Which of 8 crystals that contain indium has a maximum zone-centre phonon frequency without LO shift of 1144.05 cm⁻¹, to within 30.00 cm⁻¹? The maximum zone-centre phonon frequency without LO shift is obtained candidate by candidate from PET-MAD-S 1.6 calculations in UPET 0.3.1.

Values of volume per atom for the candidates, obtained in earlier calculations, are collected in the table below.

| candidate | structure | volume per atom (Å³) |
|---|---|---|
| NaInW2O8 | I-4 | 12.0 |
| InBN2 | P3m1 | 10.5 |
| In2Sb2Te3Se3 | Imm2 | 28.5 |
| GaIn5P6 | Cm | 24.7 |
| GaIn6Te6Se | R3m | 29.0 |
| In2AsP | C2 | 27.0 |
| AlIn2As2N | Imm2 | 21.3 |
| In4Sb2AsP | P3m1 | 30.9 |

Earlier calculations on crystals that contain indium indicate that volume per atom and maximum zone-centre phonon frequency without LO shift mostly move in opposite directions: a larger volume per atom usually accompanies a lower maximum zone-centre phonon frequency without LO shift. The candidates are chosen accordingly. For the first candidate, In2Sb2Te3Se3, the calculation gives 159.26 cm⁻¹. Since the result is too low, InBN2 is chosen next for its smaller volume per atom (10.5 Å³). Its calculation yields 1157.74 cm⁻¹. The result matches the target of 1144.05 cm⁻¹ within the tolerance, so this is the crystal that was looked for.